Finding the strain along [100] under uniaxial stress that gives Hf2GeSnO8 (Immm) a set maximum zone-centre phonon frequency without LO shift

Task: find the strain along [100] under uniaxial stress at which the maximum zone-centre phonon frequency without LO shift of Hf2GeSnO8 (Immm) reaches 781.45 cm⁻¹ within 0.60 cm⁻¹, using PBEsol calculations in VASP. Only the settings -2.4, -1.2, 0, +1.2 and +2.4 % are available for runs.

A first run at 0 % yields 783.87 cm⁻¹.
This is too high. To find the direction, a second run at +2.4 % gives 778.56 cm⁻¹.
Drawing a straight line through the last two results gives roughly +1.1 %. The closest setting, +1.2 %, yields 781.10 cm⁻¹.
+1.2 % meets the target with 781.10 cm⁻¹. Total: three runs.